We want the biaxial strain in the (001) plane at which the mean nearest-neighbour distance of ZrHfNi2Si4 (Pm) comes to 2.447 Å, give or take 0.001 Å, and we are finding it with PBEsol in VASP. For now, the set of settings we can run is limited to -0.75, 0, +0.75 and +1.5 %.

We started at 0 % and got 2.440 Å. Our current value is too low, and stretching a crystal usually moves its atoms apart. That tells us which side to search, so the next setting was +1.5 %, giving 2.454 Å. Following a straight line through the last two runs, the target should be near +0.75 %. At +0.75 %, the nearest setting available, we get 2.447 Å. That is within the tolerance, so the search ends here after three runs.